Question: at which biaxial strain in the (10-10) plane does the band gap of ZnCdTeSe (P3m1) reach 1.40 eV, within 0.02 eV? We answer it with calculations using HSE06 in VASP. The geometries come from an earlier relaxation with PBE, not from the method used for the values. The available settings are -1.5, 0, +1.5 and +3 %. There are no runs at any other setting.

Starting point: 0 %, which gives 1.55 eV. +1.5 % next, since the result is too high and a single run shows no direction. It gives 1.39 eV.

That is within the tolerance, so the search stops here. Between the runs, interpolation puts exactly 1.40 eV at roughly +1.41 %.